This experiment determines, with HSE06 in VASP, the thickness of a film with (11-20) faces at which AlBPN (P3m1) has a mean nearest-neighbour distance within 0.002 Å of 1.711 Å. The protocol allows calculations at 4.7, 6.3, 7.9 and 9.5 Å and at no intermediate or further settings.

The first run is made at 6.3 Å and gives 1.689 Å. With the result below the target and only one point available, a probe at 9.5 Å follows and yields 1.712 Å. That lies within the tolerance, and no further runs are needed.